**Adjusting share of Sb replaced by Nb to obtain a given density for Sb2O5 (Cmcm)**

Using VASP with PBEsol, I determine at which share of Sb replaced by Nb the density of Sb2O5 (Cmcm) is 4.61 g/cm³, to within 0.04 g/cm³. My calculations are restricted to the settings 0, 25, 50, 75 and 100 %, so I cannot evaluate any value in between.

I begin with a run at 100 % and obtain 4.52 g/cm³.

I began at the extreme setting of the range. That result fell short of the target, which leaves only the settings on one side. With 75 % I get 4.73 g/cm³. I stop here with no setting inside the tolerance. The results for the adjacent settings 75 % and 100 % lie on either side of 4.61 g/cm³. Of these, 100 % comes closer, at 4.52 g/cm³. Interpolating linearly between them, I would expect the target at about 89 %.